Goal: find among 14 crystals of space group P3m1 that contain phosphorus a crystal whose mean nearest-neighbour distance is 2.6520 Å, within 0.0300 Å. Each candidate was calculated separately with PET-OMat-S in UPET 0.3.1. For each candidate, the mean atomic mass was known beforehand:

```json
[
  {"candidate": "AlGa5As2P4", "mean atomic mass (u)": 54},
  {"candidate": "Al4In2AsP5", "mean atomic mass (u)": 47},
  {"candidate": "MgSiP2", "mean atomic mass (u)": 29},
  {"candidate": "HgSiPN", "mean atomic mass (u)": 68},
  {"candidate": "Ga4In8Sb10PN", "mean atomic mass (u)": 103},
  {"candidate": "AlGeP", "mean atomic mass (u)": 44},
  {"candidate": "In3SbP2", "mean atomic mass (u)": 88},
  {"candidate": "AlPbP", "mean atomic mass (u)": 88},
  {"candidate": "BaMg2AsP", "mean atomic mass (u)": 58},
  {"candidate": "In3AsP2", "mean atomic mass (u)": 80},
  {"candidate": "Al2Ga2AsP3", "mean atomic mass (u)": 45},
  {"candidate": "Li3Cu3AsP", "mean atomic mass (u)": 40},
  {"candidate": "Ga4PN3", "mean atomic mass (u)": 44},
  {"candidate": "AlGa2In3P6", "mean atomic mass (u)": 58}
]
```

For crystals of space group P3m1 that contain phosphorus, earlier results indicated that the mean nearest-neighbour distance is mostly larger where the mean atomic mass is higher. The choice was guided by this.

First calculated was Al4In2AsP5, with a mean nearest-neighbour distance of 2.4238 Å. Since the result was too low, we chose HgSiPN, with a higher mean atomic mass (68 u). Its result was 2.0004 Å. For HgSiPN, the value moved away from the target, which showed that the mean atomic mass was not the only factor. We carried on with the search. Since the result was too low, we chose Ga4In8Sb10PN, with a higher mean atomic mass (103 u). Its result was 2.6606 Å. So this was the crystal in question, found after three runs.